## Finding the strain along [010] under uniaxial stress that gives Ga4In4TeSe6S (Amm2) a chosen volume per atom

This search looks for the strain along [010] under uniaxial stress that gives Ga4In4TeSe6S (Amm2) a volume per atom of 27.11 Å³, to within 0.02 Å³. Each run is a PBE calculation in VASP. The possible settings are -1, 0, +1 and +2 %. Values between them were not calculated.

The search starts at +1 %. This gives 27.25 Å³. The last result was too high. In general, stretching a crystal usually gives it more volume. This led to 0 % as the next setting, with a result of 27.12 Å³. The value is within the tolerance of the target, so the search stopped.